## Searching crystals that contain gallium for a crystal with a wanted minimum direct gap

This search covers 11 crystals that contain gallium and targets a minimum direct gap of 1.220 eV within 0.060 eV. The minimum direct gap is calculated for each candidate in turn, with r2SCAN in GPAW. All structures had been relaxed with PBE before these calculations. We list the known mean atomic mass for each candidate here.

```
candidate	mean atomic mass (u)
AlGaIn2N4 (P3m1)	47.8
Al4Ga2Sb4AsP (P3m1)	70.0
ScGaCu2O4 (P2/m)	38.2
AlGaBN3 (P3m1)	24.9
AlGaInAs3 (P3m1)	72.7
Ga2InP3 (R3)	57.9
Al2GaAsP2 (Imm2)	43.4
Ga2TeSe (Fmmm)	86.5
GaCo4AuS8 (F-43m)	54.2
AlGa2In3As3P3 (P31m)	69.0
AlGa3As2P2 (Amm2)	56.0
```

Among crystals that contain gallium, a higher mean atomic mass has mostly gone with a smaller minimum direct gap in earlier results. We use this to pick candidates.

The first candidate is AlGaInAs3, with a minimum direct gap of 0.444 eV. The value is too low, and Ga2InP3, having a lower mean atomic mass of 57.9 u, is therefore examined. It gives 1.222 eV. With this result the crystal meets the target of 1.220 eV, and we stop after two runs.